**Finding the right pressure for the lattice parameter a of Hf2TaVSi4 (Pmmm)**

To find the pressure at which Hf2TaVSi4 (Pmmm) has a lattice parameter a of 3.63 Å (within 0.01 Å), I did a series of r2SCAN runs with VASP 6.6.1. I should mention that I'm limited to 0, 3, 6 and 12 GPa, and runs at any other setting aren't possible.

At 0 GPa, the starting point, the result was 3.65 Å. So far the value had come out too high. As pressure usually shortens the lattice parameters, the sensible next step was 6 GPa, and that run gave 3.61 Å.

Fitting a straight line to the last two runs points to about 3.0 GPa. The run at 3 GPa, as close to that as the settings allow, gave 3.63 Å. That falls within the tolerance, so no further runs were needed.